**Which share of S replaced by Se gives YS (rock salt) the bulk modulus I want**

At which share of S replaced by Se does the bulk modulus of YS (rock salt) reach 91.50 GPa, within 0.80 GPa? I answered this with PBEsol calculations in Quantum ESPRESSO. Runs are possible at 0, 25, 50, 75 and 100 % and at no other settings.

The first run, at 0 %, gives 104.60 GPa.

Since the starting setting was already an extreme one and the result was too high, I could only move in one direction. The next run, with 25 %, gives 99.66 GPa.

A straight line through the last two runs reaches the target at about 66 %. The nearest setting available is 75 %, which gives 91.59 GPa.

This lies within the tolerance, which ends the search after three runs.